## Which of the crystals that contain lead has the Fermi velocity we want

Here we have 13 crystals that contain lead, and we want the one whose Fermi velocity is 6.4 ×10⁵ m/s, give or take 0.3 ×10⁵ m/s. The Fermi velocity of each candidate gets calculated with PBE in GPAW 26.7.0, one after the other.

Earlier calculations have the mean nearest-neighbour distance for all the candidates, listed below.

```
candidate  structure  mean nearest-neighbour distance (Å)
GaPb       CsCl type                                3.225
Li2CdPb      Heusler                                2.969
MgPb3          P-6m2                                3.311
GePb           I-4m2                                2.972
MnCoNiPb       F-43m                                2.667
CuPbO2        P4/mmm                                2.162
PbBi       CsCl type                                3.459
MnNiRhPb       F-43m                                2.733
Al2Pb         I4/mmm                                2.969
Li2MgPb      Heusler                                2.955
SnPbSbP          R3m                                2.776
PbTe       CsCl type                                3.451
CaPbP          P-6m2                                3.003
```

So for crystals that contain lead, earlier results say the mean nearest-neighbour distance and the Fermi velocity mostly rise together. A larger mean nearest-neighbour distance tends to mean a higher Fermi velocity, and we pick on that basis. Our first calculation is for MnCoNiPb, which comes to 3.2 ×10⁵ m/s. The result lies below the target. The next candidate therefore has a larger mean nearest-neighbour distance, namely CaPbP at 3.003 Å, and gives 6.2 ×10⁵ m/s. That matches 6.4 ×10⁵ m/s, so the search ends here after two runs.